Question: which of 12 crystals of three elements has an electronic permittivity of 3.4, within 0.2? The electronic permittivity is calculated one candidate at a time with r2SCAN in the unnamed code.

From earlier calculations, the minimum direct gap of each candidate is known:

| candidate | minimum direct gap (eV) |
|---|---|
| YNbO4 (C2/m) | 4.4 |
| K2Na3Br5 (I4/mmm) | 4.8 |
| KTaO3 (cubic perovskite) | 3.3 |
| ZrHfO4 (P-4m2) | 4.9 |
| CaGeO3 (R-3) | 5.1 |
| AlI3O9 (P6_3) | 4.1 |
| NaTaO3 (R3c) | 3.4 |
| ZnGeP2 (I-42d) | 1.6 |
| ScGa5N6 (R3) | 2.6 |
| NbGaCl6 (R-3) | 1.5 |
| Rb2SnCl6 (Fm-3m) | 3.1 |
| Al2GaP3 (P3m1) | 2.5 |

In earlier results for crystals of three elements, minimum direct gap and electronic permittivity mostly move in opposite directions: a larger minimum direct gap goes with a lower electronic permittivity. The next candidate is chosen on that basis. First candidate: ZnGeP2, electronic permittivity 10.6. To bring the value down, CaGeO3 is chosen for its larger minimum direct gap (5.1 eV). Result: 3.5. That is within the tolerance around the target of 3.4, so this crystal is the answer. The search took two runs.